**A target density among crystals of three elements**

The task: find one of 16 crystals of three elements whose density is 3.29 g/cm³, within 0.30 g/cm³. We calculate candidates one by one with PBEsol in VASP. For all candidates the mean atomic mass is known in advance. Here it is:

```
candidate         structure  mean atomic mass (u)
V6SiGe                 Pm-3                  50.8
Hf3PtSi4                 Pm                 105.4
VSnH                  P-6m2                  56.9
Bi2P2Se3               R-3m                 102.4
KHgS                   C2/m                  90.6
CsCaH3     cubic perovskite                  35.2
ZrCo2Si2             I4/mmm                  53.1
ScInO3                 R-3c                  41.6
Hf6CN5                 C2/m                  96.1
Ti3C2N               I4/mmm                  30.3
Hg6SeS5               P-4m2                 120.2
Bi2SbS3               P-3m1                 106.0
LiTlO2             I4_1/amd                  60.8
Al5C3N               P6_3mc                  20.5
SnPb3S4              P4/mmm                 108.6
MnCuAs                 Pmm2                  64.5
```

Among crystals of three elements, a higher mean atomic mass mostly goes with a higher density, as earlier results show. This guides our next pick.

Candidate one is Hf6CN5. The calculation gives 13.91 g/cm³. The result lies above the target. The next candidate needs a lower mean atomic mass. We take Al5C3N (20.5 u) and get 3.01 g/cm³. This crystal meets the target. No further calculation is needed.